# Adjusting the pressure of PbO (P4/nmm) by isotropic strain

The isotropic strain is varied until the pressure of PbO (P4/nmm) equals -2.6 GPa to within 0.1 GPa. Each run is a calculation with PBE+D3(BJ) in the unnamed code. The set of admissible settings is restricted to +1.2, +1.8, +2.4 and +3 %.

An initial calculation at +1.2 % yields -1.2 GPa. The present value is too high. As compressing the lattice raises the pressure, the appropriate next setting is +1.8 %. The calculation at this setting gives -1.8 GPa. From the last two points, a linear estimate puts the target at roughly +2.60 %. Using +2.4 %, the nearest available setting, the calculation gives -2.2 GPa. Fitting a straight line to the two most recent runs gives an estimate of about +3.00 %. The nearest setting that can be used is +3 %, where the result is -2.6 GPa. The result matches the target within the tolerance, and the workflow stops after four runs.